Finding the strain along [111] under uniaxial stress at which Cs2InAgCl6 (Fm-3m) reaches a target uniaxial stress

At which strain along [111] under uniaxial stress does the uniaxial stress of Cs2InAgCl6 (Fm-3m) reach 0.36 GPa, within 0.06 GPa? This question is answered by calculations with PBEsol in CP2K 2026.2. Calculations can be carried out only at the following settings: -2, -1, +1 and +2 %.

The run at +2 % serves as a starting point and gives 0.63 GPa.
Because the current value is too high and more stretching needs more tensile stress, the setting is moved accordingly. The run at -1 % gives -0.33 GPa.
From the last two runs, a linear estimate gives about +1.2 %. The next run is made at +1 %, the setting closest to it, with the result 0.32 GPa.
This meets the target: at +1 %, the value is 0.32 GPa.